Which pressure gives Co (hcp) a shortest interatomic distance of 2.481 Å, within 0.002 Å? To find out, we calculate the shortest interatomic distance with PBE in the unnamed code at several settings. The choice is restricted to -1, 0, 0.3, 0.7, 3, 5, 7.5 and 10 GPa, since these are the only settings at which a run can be made.

The search opens with a run at 0 GPa, which gives 2.477 Å. So far the value is too low. Physics gives a clear hint here: pressure usually brings the atoms closer together. Following that hint, we move to -1 GPa and obtain 2.481 Å. That is close enough to the target of 2.481 Å, so we stop.